We search 9 sheets that contain gallium for one with a minimum direct gap of 0.7 eV, give or take 0.1 eV, running PBE+D3(BJ) in the unnamed code for one candidate at a time.

Earlier calculations supply the mean nearest-neighbour distance of the candidates. They appear in the following table.

```
candidate	form	mean nearest-neighbour distance (Å)
GaInTe2	3 layers	2.70
GaInTeSe	3 layers	2.64
GaInS2	3 layers	2.44
GaTeCl	single layer	2.35
GaInSe2	parallel, Se over Se	2.57
GaS	4 layers	2.34
AlGa2In3Se3S3	single layer	2.49
Ga3TlGe4Te4	single layer	2.55
GaSe	single layer	2.46
```

For sheets that contain gallium, earlier results link a larger mean nearest-neighbour distance to a smaller minimum direct gap in most cases. That guides which candidate comes next. Starting candidate AlGa2In3Se3S3. Result: 1.3 eV. Above target, so a larger mean nearest-neighbour distance is next: GaInSe2 (2.57 Å) gives 1.3 eV. We need a lower value and turn to GaInTe2, with a larger mean nearest-neighbour distance of 2.70 Å. It returns 0.7 eV. That matches 0.7 eV, and the search ends with this crystal after three runs.